One candidate at a time, MEAM calculations in LAMMPS are used to find which of 16 crystals that contain palladium reaches a maximum zone-centre phonon frequency without LO shift of 340.3 cm⁻¹, to within 5.0 cm⁻¹.

Earlier calculations give the bulk modulus of all candidates. They are collected in the following table.

| candidate | structure | bulk modulus (GPa) |
|---|---|---|
| Co5Pd3 | C2/m | 270.4 |
| Co3Pd | P-3m1 | 218.1 |
| Ni3Pd | Cu3Au type | 187.1 |
| Ni3Pd | P6_3/mmc | 186.6 |
| Ni6Pd | Immm | 187.4 |
| Co3Pd | Pmmm | 250.6 |
| Ni4Pd | C2/m | 187.2 |
| NiPd | P4/mmm | 187.9 |
| Ni3Pd2 | I4/mmm | 187.3 |
| Ni3Pd | Pmmm | 187.1 |
| AlPd8 | I4/mmm | 191.3 |
| Pd8Mo | I4/mmm | 209.5 |
| Co3Pd | C2/m | 267.9 |
| NiPd | P-3m1 | 186.5 |
| Ni4Pd | R-3m | 187.3 |
| FePd3 | Pmmn | 170.6 |

Previous results show that, for crystals that contain palladium, the bulk moduli and maximum zone-centre phonon frequencies without LO shift mostly rise together: a higher bulk modulus goes with a higher maximum zone-centre phonon frequency without LO shift. The choice was made accordingly.

The first candidate is Ni3Pd2. Its maximum zone-centre phonon frequency without LO shift comes out as 282.2 cm⁻¹. This is too low, so a crystal with a higher bulk modulus is taken next: Co3Pd (P-3m1), with 218.1 GPa. It gives 311.2 cm⁻¹. By the linear estimate, the bulk modulus should be about 249.0 GPa. Nearest among the remaining crystals: Co3Pd (Pmmm), 250.6 GPa, giving 321.5 cm⁻¹. Since the result is too low, Co3Pd (C2/m) follows, its bulk modulus being higher at 267.9 GPa. It gives 323.8 cm⁻¹. To raise the value, Co5Pd3 is calculated (bulk modulus 270.4 GPa, higher): 338.6 cm⁻¹. This result meets the target of 340.3 cm⁻¹, so the crystal sought has been found, after five runs.